## Worked example: which of the crystals of four elements has the wanted band gap

Problem: which of 14 crystals of four elements has a band gap of 6.55 eV, within 0.30 eV? We calculate the band gap one candidate at a time, with GLLB-SC in GPAW 26.7.0. Before these calculations, all structures had been relaxed with r2SCAN. The mean atomic mass of each candidate is already known. It is listed below.

```json
[
  {"candidate": "TiSiGeO6", "structure": "P2", "mean atomic mass (u)": 27.2},
  {"candidate": "Ga2TeSeS", "structure": "Cc", "mean atomic mass (u)": 75.6},
  {"candidate": "BaHf2SnO6", "structure": "Pmm2", "mean atomic mass (u)": 70.9},
  {"candidate": "Mg4SiGeO8", "structure": "P3m1", "mean atomic mass (u)": 23.3},
  {"candidate": "GaH3NF3", "structure": "Aem2", "mean atomic mass (u)": 18.0},
  {"candidate": "Ta2SbAsO8", "structure": "P1", "mean atomic mass (u)": 57.2},
  {"candidate": "BaSrHf2O6", "structure": "P4/mmm", "mean atomic mass (u)": 67.8},
  {"candidate": "Zn2Si2Sb3As", "structure": "C2", "mean atomic mass (u)": 78.4},
  {"candidate": "Sr2GaSbO6", "structure": "Fm-3m", "mean atomic mass (u)": 46.3},
  {"candidate": "Zn2GePbP4", "structure": "I-4", "mean atomic mass (u)": 66.8},
  {"candidate": "CdPbSeS", "structure": "P6_3mc", "mean atomic mass (u)": 107.7},
  {"candidate": "Cd5HgSeS5", "structure": "Cm", "mean atomic mass (u)": 83.5},
  {"candidate": "Ga8Sb2As3P3", "structure": "Pm", "mean atomic mass (u)": 69.9},
  {"candidate": "Al2GaInP4", "structure": "Amm2", "mean atomic mass (u)": 45.3}
]
```

Earlier results give us a guide for crystals of four elements. In them, the mean atomic mass and the band gap mostly move in opposite directions. So a higher mean atomic mass points to a smaller band gap.

First we take Ga8Sb2As3P3. Its band gap is 0.46 eV.

This is too low. So we choose a crystal with a lower mean atomic mass: GaH3NF3, with 18.0 u. It gives 8.99 eV.

A linear estimate from the last two results suggests a mean atomic mass of about 32.8 u. Among those left, TiSiGeO6 is nearest, at 27.2 u. Its result is 6.84 eV.

The result agrees with the target 6.55 eV within the tolerance. The search ends with this crystal after three runs.